# Exercise: screening films that contain tungsten for a chosen surface energy

Using PBE in VASP, I calculate the surface energy of 12 films that contain tungsten one by one until one comes to 2.61 J/m², within 0.10 J/m².

Here is the mean nearest-neighbour distance of each candidate, as known from previous calculations.

| candidate | crystal structure | film | mean nearest-neighbour distance (Å) |
|---|---|---|---|
| AlFe2W(110) | Heusler | 6.2 Å | 2.4688 |
| VWO4(100) | Cmmm | 10.0 Å | 1.9054 |
| GaW4S8(001) | F-43m | 4.9 Å | 2.3438 |
| WB(110) | I4_1/amd | 5.6 Å | 2.0745 |
| WN(10-10) | wurtzite | 7.6 Å | 1.9853 |
| W2Mo5(110) | C2/m | 8.7 Å | 2.6185 |
| Nb2WMo2(010) | Fmm2 | 9.1 Å | 2.7225 |
| W3Si5Ge(010) | Fmm2 | 6.9 Å | 2.5320 |
| WSiGe(001) | Cmcm | 11.6 Å | 2.5717 |
| TaWMo(110) | Fmm2 | 5.3 Å | 2.5614 |
| TiWO4(001) | P2/c | 9.8 Å | 1.9062 |
| W2MoSi6(001) | C222 | 19.9 Å | 2.5283 |

In earlier results for films that contain tungsten, the mean nearest-neighbour distance and the surface energy mostly rise together: a larger mean nearest-neighbour distance usually means a higher surface energy. I let this guide the search.

My first calculation is for W3Si5Ge(010), which gives 2.30 J/m². I need a higher value, so I go to a crystal with a larger mean nearest-neighbour distance. For WSiGe(001), with 2.5717 Å, I get 1.90 J/m². The result for WSiGe(001) moved away from the target, against the rule of thumb, so mean nearest-neighbour distance is not all that counts. I continue the search. Since the value is too low, I move to Nb2WMo2(010), whose mean nearest-neighbour distance is larger at 2.7225 Å. The result is 2.63 J/m². That fits 2.61 J/m² within the tolerance, and the search ends after three runs.